Which of 11 films with (10-10) faces reaches a surface energy of 3.7 J/m², within 0.1 J/m²? We answer this with PBE in GPAW, calculating one candidate at a time. From earlier calculations, the mean nearest-neighbour distance of every candidate is known:

```
candidate       crystal structure    film  mean nearest-neighbour distance (Å)
K2PtF6(10-10)               P-3m1  10.2 Å                                2.147
AlP(10-10)               wurtzite   6.7 Å                                2.318
CuPt(10-10)                  R-3m   3.9 Å                                2.569
ZrN(10-10)              NiAs type   5.5 Å                                2.204
TlSe(10-10)              P6_3/mmc  13.5 Å                                2.902
HfTa2C3(10-10)              P-3m1   8.3 Å                                2.096
Rb2SnF6(10-10)              P-3m1   5.4 Å                                2.211
V2AlC(10-10)             P6_3/mmc   5.0 Å                                2.165
TaN(10-10)              NiAs type   5.1 Å                                2.142
HgTe(10-10)                P3_221   6.9 Å                                2.746
GaInBiI(10-10)             P6_3mc   4.4 Å                                2.866
```

In earlier results, films with (10-10) faces whose mean nearest-neighbour distance is larger mostly show a surface energy that is lower. The choice of candidates relies on this.

The first candidate is ZrN(10-10), with a surface energy of 1.4 J/m². To raise the value, the next candidate is TaN(10-10), with a smaller mean nearest-neighbour distance of 2.142 Å. It gives 2.1 J/m². That is too low, so the next candidate has a smaller mean nearest-neighbour distance: HfTa2C3(10-10), at 2.096 Å. It gives 3.7 J/m². This meets the target: HfTa2C3(10-10) gives 3.7 J/m².